Which of 13 crystals that contain tin has an effective electron mass of 0.28 mₑ, within 0.03 mₑ? The effective electron mass is calculated for one candidate at a time with mBJ in VASP 6.6.1. The geometries used here come from an earlier relaxation with HSE06.

Earlier calculations provide these values of the minimum direct gap:

| candidate | structure | minimum direct gap (eV) |
|---|---|---|
| GeSnS4 | I-4 | 3.219 |
| CaSn2O5 | C2/c | 3.385 |
| CaSn2PbO6 | P4/mmm | 3.158 |
| SrSnO3 | Imma | 3.524 |
| Li8SnPbO8 | Amm2 | 3.492 |
| MgAg2SnSe4 | I-42m | 0.971 |
| Li8SiSnO8 | Amm2 | 5.353 |
| Li8TiSnO8 | Amm2 | 5.357 |
| SrCaSn2O6 | P4/mmm | 3.188 |
| Li8GeSnO8 | Amm2 | 5.282 |
| Ba3Ti2SnO9 | P-3m1 | 3.453 |
| Cd2Sn2AsP3 | C2 | 0.994 |
| Li8ZrSnO8 | Amm2 | 5.184 |

Within crystals that contain tin, the effective electron mass is mostly larger where the minimum direct gap is larger. Earlier results show this trend. It guides which candidate comes next.

The search starts with SrSnO3. The result is 0.37 mₑ. Too high. GeSnS4 is chosen next for its smaller minimum direct gap of 3.219 eV. The result is 0.67 mₑ. GeSnS4 did not behave as the rule of thumb expects. Its result went further from the target. So the minimum direct gap alone does not decide. Since the value is too high, we pick Cd2Sn2AsP3, whose minimum direct gap is smaller at 0.994 eV. The result is 0.09 mₑ. Below the target. The search turns to CaSn2PbO6, whose minimum direct gap is 3.158 eV, a larger value. Its result is 0.30 mₑ. This crystal is the match. The search took four runs.